Which pressure gives AlBAsN (R3m) a maximum zone-centre phonon frequency without LO shift of 885 cm⁻¹, within 2 cm⁻¹? To find out, we ran PBEsol calculations in GPAW 26.7.0 at several settings. Only the settings 0, 2, 4 and 6 GPa were available for the runs.

Starting at 0 GPa, we obtain 870 cm⁻¹. Since the value from the first run is too low and that run already used the end of the range, every remaining candidate lies on one side. The next candidate, 4 GPa, gives 891 cm⁻¹.

A straight line through the last two runs reaches the target at about 2.9 GPa. The nearest available setting is 2 GPa, which gives 881 cm⁻¹. No setting among those available is within the tolerance. The results for the neighbouring settings 2 GPa and 4 GPa enclose the target of 885 cm⁻¹, and the nearer one is 2 GPa with 881 cm⁻¹. If the result varies linearly between them, the target corresponds to about 2.8 GPa.